Volume per atom of La (bcc) as a function of pressure

Target: a volume per atom of 34.58 Å³ (within 0.20 Å³) for La (bcc). The pressure is varied and each setting is calculated with PBE in CP2K. The entries for this crystal cover 0, 1, 2 and 4 GPa and no other settings.

At 0 GPa, the starting point, the result is 39.20 Å³. The last result is too high. As pressure lowers the volume per atom, the next candidate is 1 GPa, whose run gives 37.89 Å³. The last two results, joined by a straight line, point to about 3.5 GPa. At 4 GPa, the nearest setting, the result is 34.64 Å³. With this run the target of 34.58 Å³ is reached within the tolerance, after three runs in all.